Finding a target band gap among crystals of three elements

Which of 11 crystals of three elements has a band gap of 0.949 eV, within 0.100 eV? We calculate the band gap one candidate at a time with HSE03 in VASP. Before these calculations, PBE relaxes the crystal structures. The table below lists the known mean atomic mass of each candidate.

```
candidate,mean atomic mass (u)
Cu2SiO3 (Cmc2_1),34
AlIn3N4 (P3m1),53
GeSnO3 (Amm2),48
TiSiO4 (C2),23
Pb5TeS4 (R-3m),129
La4S3N2 (Pnnm),76
LaLuO3 (I4/mcm),72
AlIn2Sb3 (I-4m2),104
HgPbTe2 (R3m),166
Ga2InN3 (Imm2),49
In2AsP (R3m),84
```

To choose candidates, we use a trend from earlier results: among crystals of three elements, a higher mean atomic mass mostly comes with a smaller band gap.

The search begins with GeSnO3 and obtains 1.820 eV. Since the value is too high, we choose LaLuO3, with a higher mean atomic mass of 72 u, and obtain 4.172 eV. LaLuO3 goes against the rule of thumb and moves away from the target. The mean atomic mass alone does not decide, and we go on. We need a higher mean atomic mass and take Pb5TeS4, with 129 u. It returns 0.852 eV. That matches the target 0.949 eV within the tolerance, and the search stops at this crystal after three runs.